For Mg2ZnCdO4 (P4/mmm), the strain normal to the plane depends on the biaxial strain in the (110) plane. The aim is a strain normal to the plane of -1.502 %, within 0.200 %. We calculate it with PBEsol in VASP. Runs are possible at -2, -1, +1 and +2 %, and at no other setting.

The search starts at -2 %, which gives 1.625 %. So far the result is too high. It is known that a crystal that is stretched in a plane usually gets thinner across it. The search therefore moves to +1 %. The value there is -0.732 %. A linear estimate from the last two results points to about +2.0 %. We take the closest setting, +2 %, and obtain -1.410 %. This lies within the tolerance of the target, so the search ends.